## Searching crystals of space group Imm2 that contain nitrogen for a target lattice parameter c

Using PBE+D3(BJ) in the unnamed code, we calculate the lattice parameter c of 11 crystals of space group Imm2 that contain nitrogen one at a time until one lies within 0.0300 Å of 5.5194 Å. The following table gives the known mean atomic mass for each candidate.

| candidate | mean atomic mass (u) |
|---|---|
| AlB3N4 | 14.43 |
| Al2B2P3N | 22.81 |
| GaB3P2N2 | 24.01 |
| InB3N4 | 25.41 |
| AlIn3N4 | 53.43 |
| AlB3P2N2 | 18.67 |
| Al4B4P5N3 | 21.75 |
| InB3P2N2 | 29.65 |
| Ga3AlN4 | 36.52 |
| ScB3N4 | 16.68 |
| AlBN2 | 16.45 |

For crystals of space group Imm2 that contain nitrogen, earlier results link a higher mean atomic mass to a larger lattice parameter c in most cases. The choice of candidates follows this rule. For AlB3N4, the first candidate, the calculation gives 4.7076 Å. Since the value is below the target, the next choice is InB3P2N2, whose mean atomic mass is higher at 29.65 u. The result is 5.5290 Å. This is the crystal the search was looking for.